A transverse speed of sound of 2.62 km/s, within 0.10 km/s, is sought among 12 crystals of two elements, calculating the candidates one by one with PET-OMat-S in UPET. The candidates and their known mean atomic mass are these:

| candidate | structure | mean atomic mass (u) |
|---|---|---|
| WSi | WC type | 106.0 |
| FeAu3 | Cu3Au type | 161.7 |
| Mn3Al | Fm-3m | 47.9 |
| LaB6 | Pm-3m | 29.1 |
| MnAu | CsCl type | 126.0 |
| FeRu | R-3m | 78.5 |
| Al2Au | CdI2 type | 83.6 |
| NbN | WC type | 53.5 |
| Ni6Pt | R-3m | 78.2 |
| Si3Ge7 | Imm2 | 59.3 |
| ZnO | zinc blende | 40.7 |
| Ti2W5 | C2/m | 145.0 |

For crystals of two elements, earlier results show that a higher mean atomic mass mostly goes with a lower transverse speed of sound, and this guides the choice.

The search starts with FeAu3, which gives 0.87 km/s. Since the result is too low, WSi is taken next, with its lower mean atomic mass of 106.0 u. It gives 2.56 km/s. This crystal matches the target, and the search ends here.